# NbWMo2S8 (Pmm2): setting the mean nearest-neighbour distance by shear strain between [100] and [001]

Sought here is the shear strain between [100] and [001] that gives NbWMo2S8 (Pmm2) a mean nearest-neighbour distance of 2.4175 Å within 0.0006 Å. The values come from rev-vdW-DF2 in VASP. Runs are possible only at 0, +1.5, +3 and +4.5 %.

At 0 %, the first run gives 2.4193 Å.

Starting from an extreme setting gave a value that was too high. That leaves settings on one side only, and +1.5 % comes next, with a result of 2.4162 Å. Neither 0 % nor +1.5 % hits the target of 2.4175 Å within the tolerance, although the two neighbouring settings bracket it. With 2.4162 Å, +1.5 % comes closest. On a straight line between their results, the target falls at about +0.9 %.